Search among crystals of space group R-3m for a target density

Among 10 crystals of space group R-3m, one with a density of 4.172 g/cm³ within 0.300 g/cm³ is sought. PBEsol calculations in the unnamed code treat one candidate at a time.

The mean atomic mass is already known for each candidate:

| candidate | mean atomic mass (u) |
|---|---|
| InSb3 | 120.03 |
| Fe | 55.84 |
| Ba | 137.33 |
| Rb | 85.47 |
| K2Sn2O3 | 51.94 |
| TlBiTe2 | 167.14 |
| Bi | 208.98 |
| TlBiSe2 | 142.83 |
| TlBiS2 | 119.37 |
| Pb | 207.20 |

The candidates are crystals of space group R-3m. Earlier results for crystals of space group R-3m indicate that a higher mean atomic mass mostly comes with a higher density, and this guides which candidate is tried. A first calculation for Rb yields 1.606 g/cm³. The next candidate, Ba, has a higher mean atomic mass of 137.33 u and gives 3.976 g/cm³. This crystal is the one sought, and the search ends after two runs.